## Density target across crystals of three elements

Goal: among 13 crystals of three elements, find one with a density of 13.22 g/cm³, within 0.30 g/cm³. Density is calculated one candidate at a time with LDA in VASP 6.6.1.

Known mean atomic mass for each candidate:

```
candidate,structure,mean atomic mass (u)
W2TeS3,P-6m2,98.6
TaAlFe2,Heusler,79.9
TaMo3N4,P-3m1,65.6
SiC2N4,Pm,15.4
Pb2SeS,R3m,131.4
CoNi2Cu,Cmmm,60.0
Al2GaP3,P3m1,36.1
BeSiN2,I-42d,16.3
Re2TeSe3,P3m1,122.8
CdPb2H6,I4/mmm,59.2
InB3N4,P-43m,25.4
IrWS,Pmn2_1,136.0
ScTiN2,P4/mmm,30.2
```

The choice follows a trend seen before in crystals of three elements. A higher mean atomic mass there mostly means a higher density.

Starting point BeSiN2, result 3.30 g/cm³. The result is below target, so IrWS, with a higher mean atomic mass of 136.0 u, is next. It gives 13.35 g/cm³. This crystal meets the target within tolerance. The search stops here.